The task is to find the pressure at which KI (rock salt) has a mean nearest-neighbour distance of 3.308 Å, to within 0.010 Å. Calculations with PET-OMAD-S, performed in UPET, provide the answer. Each run must use one of the following settings: 0, 1, 2, 3 and 4 GPa.

At 2 GPa, the calculation yields 3.357 Å. The value obtained so far is too high. Since pressure usually brings the atoms closer together, the next run uses 4 GPa, which gives 3.272 Å. A straight line through the last two runs reaches the target at about 3.2 GPa. The nearest available setting is 3 GPa, which gives 3.312 Å. This meets the target: at 3 GPa, the value is 3.312 Å.